# Progress on a search of crystals of three elements by formation energy

We are looking for a crystal among 11 crystals of three elements whose formation energy is -1.611 eV/atom, to within 0.060 eV/atom. Each candidate is calculated with MACE-MPA-0 in MACE, one after the other. The table below lists the mean nearest-neighbour distance of each candidate, taken from earlier calculations.

```
candidate  structure  mean nearest-neighbour distance (Å)
W2MoSi6         C222                                2.546
Al2CuO4       spinel                                1.937
Zn2CoTe3        Imm2                                2.592
MnNi6Pt       P4/mmm                                2.533
Ta5V3N8         Fmm2                                2.150
CoCuSn8         C222                                2.707
Hf4CN           Cmmm                                2.252
HfFeB          P-62m                                2.323
Ge2Bi2O7       Fd-3m                                2.029
KCo2Hg9       P6/mmm                                2.860
CsW2P2        I4/mmm                                2.715
```

Within crystals of three elements, earlier results link a larger mean nearest-neighbour distance to a higher formation energy in most cases. This relation shapes the choice of candidates. For the first candidate, Hf4CN, the result is -0.990 eV/atom. That is too high, so the next candidate should have a smaller mean nearest-neighbour distance. We chose Ge2Bi2O7, whose mean nearest-neighbour distance is 2.029 Å, and it gives -1.605 eV/atom. This is within the tolerance, so this crystal is the one sought.